I look for the strain along [010] under uniaxial stress at which the volume per atom of AlGaIn2O6 (Cm) comes to 11.79 Å³, within 0.01 Å³, using MACE-MPA-0+D3(BJ) in MACE 0.3.16. My calculations cover -3, -2, -1 and 0 % and nothing else.

Starting at −3 %, I get 11.61 Å³. Because stretching a crystal usually gives it more volume and the current value is too low, the next setting to try is −1 %. It gives 11.73 Å³.

Drawing a straight line through the last two results, I expect the target at about 0.0 %. At 0 %, the nearest setting, I get 11.78 Å³. It meets the target of 11.79 Å³ within the tolerance, so I made no further runs.